**Matching a wanted Debye temperature within crystals that contain sulfur**

Among 13 crystals that contain sulfur, we seek one whose Debye temperature equals 248.7 K within 7.0 K, evaluating the candidates one after another with SevenNet-0 in SevenNet 0.13.0. The table below gives the volume per atom of each candidate, taken from earlier calculations.

```
candidate     structure  volume per atom (Å³)
Al2TeSeS             Cc                 28.27
Ta2SO4             C2/m                 21.29
LaS           rock salt                 25.37
Lu3PbS4           Pm-3m                 21.53
Cu2HgSiTe3S          Cm                 26.46
MgZn2CdS4            Cm                 22.38
Mg2SeS            P-4m2                 25.02
MnCd2NiS4          P3m1                 22.14
Zn2Cd2SeS3          R3m                 24.00
SnPb2S3           P-3m1                 26.39
MgCu2SiSe2S2       Fmm2                 20.64
MgHg2Te2S          Imm2                 32.28
Ca2SO            P4/mmm                 19.24
```

For crystals that contain sulfur, earlier results indicate that the Debye temperature is mostly lower where the volume per atom is larger, and the search made use of this.

We begin with SnPb2S3, which gives 201.4 K. Since the result lies below the target, we turn to a crystal with a smaller volume per atom, namely Mg2SeS (25.02 Å³), which yields 302.3 K. A straight line through the last two results puts the target at a volume per atom of about 25.75 Å³. Of the remaining candidates, LaS comes closest (25.37 Å³), and it gives 244.5 K. Since this result lies within the tolerance, the crystal is the one sought, and no further candidates were needed.